For Zr2PtS6 (P-31m), the mean nearest-neighbour distance depends on the biaxial strain in the (0001) plane. The aim is to find the setting that gives 2.4556 Å within a tolerance of 0.0006 Å, and PET-MAD-S 1.6+D3(BJ) calculations in UPET are used for this. The settings at which a calculation may be performed are restricted to -1, 0, +1 and +2 %.

At -1 %, the calculation yields 2.4487 Å. It is known that stretching a crystal usually moves its atoms apart. With the current value too low, the setting is therefore moved to 0 %, and 2.4518 Å is obtained. If the last two points are joined by a straight line, the target is met at roughly +1.2 %. At +1 %, the nearest setting that can be used, the result is 2.4553 Å. The target of 2.4556 Å is thus met within the tolerance, and the search is complete after three runs.